# Search for a specified net spin moment per atom in films with (001) faces that contain oxygen

Which of 10 films with (001) faces that contain oxygen has a net spin moment per atom of 0.08 μB, within 0.01 μB? We answer this by calculating the net spin moment per atom of one candidate after another with r2SCAN in the unnamed code. Earlier calculations provide the mean nearest-neighbour distance of each candidate, listed as follows.

| candidate | crystal structure | film | mean nearest-neighbour distance (Å) |
|---|---|---|---|
| Sr2VO4(001) | I4/mmm | 18.8 Å | 2.107 |
| Nb2Cu3O8(001) | P-1 | 5.8 Å | 1.850 |
| Zn2CuAs2O8(001) | P-1 | 18.8 Å | 1.746 |
| Ba2CuP2O8(001) | C2/m | 19.8 Å | 1.735 |
| Mg4VO5(001) | I4/m | 6.4 Å | 2.089 |
| SrCoGe2O6(001) | C2/c | 5.3 Å | 1.824 |
| NbNiO4(001) | P2/c | 7.5 Å | 1.862 |
| Sr2FeO3(001) | Immm | 12.4 Å | 2.171 |
| Sr2CrO4(001) | I4/mmm | 18.8 Å | 2.095 |
| CuWO4(001) | P2/c | 5.0 Å | 1.794 |

Among films with (001) faces that contain oxygen, a larger mean nearest-neighbour distance mostly goes with a larger net spin moment per atom, according to earlier results. The search uses this trend.

We start with Nb2Cu3O8(001), which gives 0.23 μB. This is above the target, so a crystal with a smaller mean nearest-neighbour distance is next: Ba2CuP2O8(001), with 1.735 Å. It gives 0.08 μB. It is the crystal that was looked for, and the search ends here.